Our goal: tune the biaxial strain in the (0001) plane until the volume per atom of WN (wurtzite) comes to 12.183 Å³, to within 0.030 Å³. Each run is a PBEsol calculation done in Quantum ESPRESSO. Keep in mind that runs are possible only at 0, +1.5, +3 and +4.5 %, and at no other setting.

First we try 0 %. The result is 11.567 Å³.

Here the physics tells us where to go: stretching a crystal usually gives it more volume. Our value is too low, so we step to +3 % and get 12.006 Å³.

A straight line through the two most recent points crosses the target at about +4.2 %. Running at the nearest setting, +4.5 %, gives 12.193 Å³.

This result is close enough to the target of 12.183 Å³, which ends the search.